Locating a wanted minimum direct gap among crystals with the zinc-blende structure

Among 12 crystals with the zinc-blende structure, the search is for a crystal with a minimum direct gap of 1.282 eV, within 0.100 eV, and the candidates are taken one by one and calculated with PW91 using FLEUR. The calculations start from crystal structures that had already been relaxed with PBE.

Already known for each candidate is the mean atomic mass, which the following table lists.

| candidate | mean atomic mass (u) |
|---|---|
| CdS | 72 |
| BP | 21 |
| AlP | 29 |
| RuSi | 65 |
| ZnTe | 96 |
| GaP | 50 |
| BAs | 43 |
| ZnSe | 72 |
| ZnS | 49 |
| SiC | 20 |
| AlSb | 74 |
| SiGe | 50 |

For crystals with the zinc-blende structure, earlier results indicate that a higher mean atomic mass mostly comes with a smaller minimum direct gap. This relation is used to direct the search.

1. The first candidate is BAs, and its minimum direct gap is calculated to be 3.267 eV.
2. The result is too high, so a candidate with a higher mean atomic mass is needed, and AlSb, at 74 u, gives 1.266 eV.

With this result, the crystal in question is identified as the one that was sought, after two runs in total.